# Dependence of the density of states near the Fermi level of Ta2NbO6 (P-3m1) on biaxial strain in the (0001) plane

Calculations with PBE, carried out in the unnamed code, are used to find the biaxial strain in the (0001) plane that brings the density of states near the Fermi level of Ta2NbO6 (P-3m1) to 0.560 states/eV per atom, within 0.020 states/eV per atom. Calculations are available only at the following settings: -2.4, -1.2, 0, +1.2 and +2.4 %.

Starting at +1.2 % yields 0.501 states/eV per atom. This is too low. A single run does not show which way to go, so a second run is made at +2.4 %. It gives 0.491 states/eV per atom. Since the result moved the wrong way, 0 %, on the opposite side, is tried next and gives 0.553 states/eV per atom. Here the result is close enough to 0.560 states/eV per atom to fall within the tolerance, which ends the search.